**GaSbTeS2 (Imm2): setting the lattice parameter a with the pressure**

At what pressure does the lattice parameter a of GaSbTeS2 (Imm2) come to 7.1718 Å, within 0.0200 Å? Calculations with r2SCAN in VASP answer this. The available settings are limited to 0, 1, 2, 3 and 4 GPa.

Our first try is at 0 GPa, which gives 7.2636 Å.

Our current value is too high, and pressure usually shortens the lattice parameters. The search therefore moves to 1 GPa, which gives 7.1593 Å.

The result is close enough to the target, so we are done after two runs.